The mean nearest-neighbour distance of HgTe (zinc blende) as a function of share of Hg replaced by Cd

We searched for the share of Hg replaced by Cd that brings the mean nearest-neighbour distance of HgTe (zinc blende) to 2.8225 Å within 0.0005 Å, calculating each setting with PBEsol in VASP 6.6.1. Calculations are available only at 0, 25, 50, 75 and 100 %, so the answer is limited to these settings.

Starting at 75 %, we obtain 2.8127 Å. This is too low, and since one run does not show which way to go, we made a second run at 25 %, which gives 2.8176 Å. The change was in the right direction but too small, and the next run, at 0 %, goes further. It gives 2.8222 Å. This is within the tolerance, which ends the search after three runs.